**Selecting among sheets that contain bromine by ionisation energy**

Which of 9 sheets that contain bromine has an ionisation energy of 6.86 eV, within 0.08 eV? To answer this, the ionisation energy is calculated with PBE+D3(BJ) in the unnamed plane-wave code for one candidate after another.

For each candidate, the mean nearest-neighbour distance has been calculated before. These values are collected in the table below.

```
candidate                    form  mean nearest-neighbour distance (Å)
Nb2SeS3Br4               2 layers                                2.429
CaCdBr4              single layer                                2.826
HfBrN                    3 layers                                2.333
LiBiBr2Cl2               3 layers                                2.675
CrBr2                    4 layers                                2.527
CdBr2        parallel, Br over Cd                                2.797
IrBr3                    2 layers                                2.498
NaLiNb2Br12          single layer                                2.552
AuBr                     5 layers                                2.487
```

For sheets that contain bromine, earlier results indicate that the ionisation energy is mostly higher where the mean nearest-neighbour distance is larger. The choice of candidates follows this trend.

1. A first calculation for CaCdBr4 gives an ionisation energy of 7.38 eV.
2. The result is above the target. We therefore move to a crystal with a smaller mean nearest-neighbour distance, namely CdBr2 (2.797 Å), which gives 7.20 eV.
3. This is too high, so the next candidate has a smaller mean nearest-neighbour distance: LiBiBr2Cl2, whose mean nearest-neighbour distance is 2.675 Å. It gives 6.77 eV.

The search stops here. Based on the results collected and the rule used for the search, the crystal we are looking for should have a mean nearest-neighbour distance between 2.675 Å and 2.797 Å, but no candidate that has not yet been tried lies in that interval. The nearest value found was 6.77 eV, for LiBiBr2Cl2.